The question is at which biaxial strain in the (001) plane the mean nearest-neighbour distance of SiGeSn (Cm) reaches 2.461 Å, within 0.001 Å. I answer it with GFN1-xTB calculations in tblite. I can run the calculations only at the following settings: -1.6, -0.8, 0, +0.8 and +1.6 %.

I begin with a run at 0 % and obtain 2.472 Å. The result so far is too high. Since stretching a crystal usually moves its atoms apart, I move to -0.8 %, which gives 2.466 Å.

A straight line through the last two runs reaches the target at about -1.47 %. The nearest available setting is -1.6 %, which gives 2.461 Å. With this the target is met, and I close the search after three runs.